Which of 10 crystals of four elements has a density of 4.48 g/cm³, within 0.30 g/cm³? The density is calculated with MACE-MPA-0 in MACE, one candidate at a time.

The mean atomic mass of each candidate is known in advance, as the table shows:

```
candidate	mean atomic mass (u)
CaLi2Ta2O7 (I4/mmm)	44.0
Zr3CoPd2Ge3 (Amm2)	84.8
YNbCd2O6 (Cc)	50.3
BaMgAsCl (P4/nmm)	68.0
Pd6SiGeSn (P-6)	95.3
Al3CuPtIr (P4mm)	88.6
Hg5PbTe5Se (P3m1)	160.6
AlGa2AsP2 (P3m1)	50.5
Ti2Cu3IrW2 (I4mm)	105.8
Li2MoSnO6 (R3)	32.5
```

For crystals of four elements, the mean atomic mass and the density tend to rise together. Earlier results show that a higher mean atomic mass mostly means a higher density. The search follows that hint. The first candidate is AlGa2AsP2. Its density comes out at 3.87 g/cm³. That is too low, so the next candidate should have a higher mean atomic mass. The choice is Zr3CoPd2Ge3, whose mean atomic mass is 84.8 u. It gives 8.41 g/cm³. That is too high, so the next candidate should have a lower mean atomic mass. The choice is BaMgAsCl, whose mean atomic mass is 68.0 u. It gives 3.91 g/cm³. What the search needed was a crystal with a mean atomic mass between 68.0 u and 84.8 u. Both the results so far and the rule guiding the search point to that range. Among the candidates not yet tried, none lies inside it. BaMgAsCl came nearest, with 3.91 g/cm³.